Finding the pressure at which ScGa3N4 (P-6m2) reaches a set band gap

Target: a band gap of 1.13 eV for ScGa3N4 (P-6m2), with a tolerance of 0.01 eV. The setting to vary is the pressure, and the calculations use PBE in VASP 6.6.1. Only the settings 0, 1.5, 3, 4.5 and 6 GPa are available, so the search is limited to these values.

We start at 0 GPa and get 0.85 eV.
The value from the first run, made at the extreme setting, is too low. With only one direction left, we take 3 GPa next. The result is 0.99 eV.
The linear estimate from the last two runs puts the target near 6.0 GPa. We run at 6 GPa, the closest setting available, and get 1.13 eV.
The value lies within the tolerance of the target, so no further runs are needed.